Volume per atom of ZnPb3S4 (R-3m) and the pressure required for a given value

At what pressure does the volume per atom of ZnPb3S4 (R-3m) reach 23.27 Å³, within 0.04 Å³? Calculations with PBE+D3 in CP2K are used to answer this. The available runs are limited to the settings 0, 0.5, 1 and 2 GPa.

Starting at 0 GPa, one obtains 23.66 Å³.

The value so far is too high. Since pressure lowers the volume per atom, the next setting is 0.5 GPa, which gives 23.47 Å³.

Drawing a straight line through the two latest results gives roughly 1.03 GPa. The run is made at 1 GPa, the nearest available, and returns 23.29 Å³.

That result lies within the tolerance, and the search is complete.